# The thickness of a film with (11-20) faces required for a chosen minimum direct gap in MgZnO2 (R3m)

The problem is to find the thickness of a film with (11-20) faces at which the minimum direct gap of MgZnO2 (R3m) reaches 1.98 eV, within 0.01 eV. Calculations with PBE in Quantum ESPRESSO are used to answer it. The search is restricted to the settings at which runs can be performed, namely 4.9, 6.5, 8.2 and 9.8 Å.

The calculation at 8.2 Å, our starting point, gives 2.04 eV. The value exceeds the target, but one run does not tell us which way to proceed. We therefore try 4.9 Å, which gives 2.20 eV.

The value has moved the wrong way, so the next setting, 9.8 Å, lies on the other side. It gives 1.97 eV. This value is close enough to 1.98 eV, and the search is complete after three runs.